For AlGaCO (R3m), a lattice parameter a of 3.19 Å is wanted, within 0.01 Å. The pressure that gives it is found from MACE-MPA-0 calculations in MACE 0.3.16. Runs are possible only at 0, 5, 10 and 20 GPa.

At 20 GPa, a first value of 3.13 Å is obtained. 10 GPa is chosen next. The reason is that the current value is too low and pressure usually shortens the lattice parameters. The run at 10 GPa gives 3.17 Å. The target is placed at about 5.0 GPa by a straight line through the last two runs. The run at 5 GPa, the nearest setting, gives 3.19 Å. This lies within the tolerance of the target. The search is finished after three runs.